For GeSnO4 (Cmmm), I look for the strain along [010] under uniaxial stress that brings the minimum optical phonon frequency to 112.53 cm⁻¹, with a tolerance of 0.80 cm⁻¹. Each run is a PBEsol calculation in VASP. I can only run the calculation at the following settings: -3, -1.5, 0, +1.5 and +3 %.

My first run is at 0 %. The result is 116.32 cm⁻¹.

The value so far is too high, but I do not yet know which way to go. A second run at +3 % gives 120.27 cm⁻¹.

A straight line through the last two runs reaches the target at about −2.9 %. The nearest setting available is −3 %, which gives 104.90 cm⁻¹.

I now know the target lies between the results at −3 % and 0 %. Trying −1.5 %, between those two, I get 112.04 cm⁻¹.

That meets the tolerance, and the search is complete.